Which biaxial strain in the (001) plane brings the density of Mn3ZnN (Pm-3m) to 8.07 g/cm³ within 0.02 g/cm³? Runs with PBEsol in Quantum ESPRESSO answer this. The available settings are -3, -2, -1 and 0 %. No other settings can be run.

At 0 %, the first run gives 7.83 g/cm³. The value so far is too low. Since stretching a crystal usually lowers its density, the next setting is −1 %. It gives 7.95 g/cm³. The linear estimate is about −2.0 %. We use −2 %, the nearest setting, and obtain 8.07 g/cm³. This is within the tolerance, so the search ends.